From a set of 9 films with (11-20) faces, a crystal with an ionisation energy of 6.19 eV, within 0.08 eV, is to be found. For this, PBEsol calculations in CP2K 2026.2 are carried out on one candidate after another. The underlying structures are those obtained from an earlier relaxation with r2SCAN. Earlier calculations provide the band gap for every candidate. These values are given in the following table.

```
candidate         crystal structure             film  band gap (eV)
AlGaIn3P5(11-20)                R3m            4.0 Å           1.94
BaSrO2(11-20)                 P-6m2            5.5 Å           0.93
SnPbTeSe(11-20)                 R3m            4.4 Å           1.08
Si5Sn(11-20)                   P3m1  8.0 Å, H-capped           1.16
MgZn4S5(11-20)                  R3m            7.8 Å           2.60
Li5NCl2(11-20)                 R-3m            9.0 Å           1.71
Si3Sn(11-20)                   P3m1  6.0 Å, H-capped           2.11
Al2GaAs2P(11-20)               P3m1            5.9 Å           0.37
LaAlO3(11-20)                  R-3c            5.4 Å           3.69
```

Among films with (11-20) faces, earlier results indicate that a larger band gap mostly goes with a higher ionisation energy. The search uses this as a guide. The search starts with Li5NCl2(11-20), for which the calculation gives 3.71 eV. As the value is too low, a candidate with a larger band gap is selected, namely MgZn4S5(11-20), with 2.60 eV. Its result is 6.19 eV. This satisfies the tolerance, so the crystal is the one sought. The search required two runs in total.